Which of 11 crystals that contain tungsten has a minimum direct gap of 4.701 eV, within 0.050 eV? The minimum direct gap is calculated with HSE06@PBE in GPAW 26.7.0, one candidate at a time. All calculations start from structures that had been relaxed with rev-vdW-DF2.

For all candidates, the mean atomic mass is known in advance:

```
candidate,mean atomic mass (u)
W3MoSe8 (P-6m2),106.60
W3MoSe4S4 (Pmm2),90.97
WMo3Te5Se3 (P3m1),112.22
WMoTe3Se (C2/m),123.59
W2TeSe3 (P3m1),122.03
WTeSe (P3m1),130.14
WO2F2 (Pmc2_1),50.77
WS2 (R3m),82.65
WMoTe2SeS (P3m1),107.67
WMoTe4 (C2/m),131.70
W2Mo2Te5Se3 (P3m1),119.54
```

Earlier results hold a useful trend for crystals that contain tungsten. Their minimum direct gaps mostly fall as their mean atomic masses rise, so a higher mean atomic mass points to a smaller minimum direct gap, and this guides the choice. For the first candidate, W2TeSe3, the result is 1.635 eV. Too low, so we move to a lower mean atomic mass. For WS2, with 82.65 u, the result is 2.404 eV. The result is too low. With a lower mean atomic mass of 50.77 u, WO2F2 is next and gives 4.685 eV. The match is within the tolerance, so the search over crystals is complete.